Which of 14 crystals that contain gallium has a longitudinal speed of sound of 3.17 km/s, within 0.10 km/s, was determined by calculating the longitudinal speed of sound of the candidates one by one with CHGNet 0.3.0 in the chgnet package. The following table lists the candidates together with their volume per atom, taken from earlier calculations.

| candidate | structure | volume per atom (Å³) |
|---|---|---|
| Ga2BAs3 | P3m1 | 19.9 |
| GaInN2 | Pmn2_1 | 13.7 |
| VGaO4 | Cmmm | 10.3 |
| Ga2Au | antifluorite | 20.0 |
| GaP | R-3m | 21.0 |
| MnGaCo2 | Heusler | 11.7 |
| AlGaIn2N4 | Pm | 13.4 |
| Ga2MoO6 | P4_2/mnm | 10.8 |
| Ga2SbAs | P-4m2 | 26.7 |
| CsGaTc2O6 | P4/mmm | 13.6 |
| Ga2O3 | R-3c | 10.0 |
| Sr2VGaO6 | Fm-3m | 11.8 |
| GaNi3 | Cu3Au type | 11.4 |
| NbGaSe2O2 | Cmmm | 16.9 |

Earlier results for crystals that contain gallium show that those with a larger volume per atom mostly have a lower longitudinal speed of sound. This trend was used to guide the choice of candidates.

A value of 5.37 km/s was obtained for the first candidate, MnGaCo2. As the value was too high, GaP was taken next because of its larger volume per atom of 21.0 Å³. A value of 4.50 km/s was obtained. The result lay above the target. Accordingly, a candidate with a larger volume per atom was selected, namely Ga2SbAs (26.7 Å³), which gave 3.11 km/s. Agreement within the tolerance was thereby obtained, and the search among the crystals was ended after three runs.